### Finding the biaxial strain in the (0001) plane that gives LaGaO3 (R-3c) a chosen volume per atom

We want to know at which biaxial strain in the (0001) plane the volume per atom of LaGaO3 (R-3c) reaches 12.382 Å³, within 0.030 Å³. We answer this with PET-OMat-S calculations in UPET 0.3.1. Runs are available at 0, +1.2, +2.4 and +3.6 % and at no other settings.

Starting at 0 %, we get a result of 12.193 Å³.

The value obtained so far is too low. Since stretching a crystal usually gives it more volume, the next run uses +2.4 %, which gives 12.595 Å³.

Drawing a straight line through the last two points puts the target near +1.1 %. We run the closest available setting, +1.2 %, and obtain 12.391 Å³.

That is within the tolerance, and the search stops here, after three runs in total.